## Finding the pressure at which Co4B3 (C2/c) reaches a given mean nearest-neighbour distance

In this exercise we look for the pressure at which Co4B3 (C2/c) has a mean nearest-neighbour distance of 1.9244 Å, within 0.0010 Å. The calculations are done with PBEsol in the unnamed plane-wave code. Runs are available only at 0, 2.5, 5, 7.5 and 10 GPa, and no intermediate settings may be used.

Our first run is made at 0 GPa, and it gives 1.9464 Å. So far the value is too high. Since pressure usually brings the atoms closer together, the next setting should lie on the side that corrects this, and we therefore try 2.5 GPa, which gives 1.9404 Å.

A straight line through the last two runs reaches the target at about 9.2 GPa. The nearest available setting is 10 GPa, and it gives 1.9243 Å. That is close enough to 1.9244 Å to meet the tolerance, and the search is therefore finished.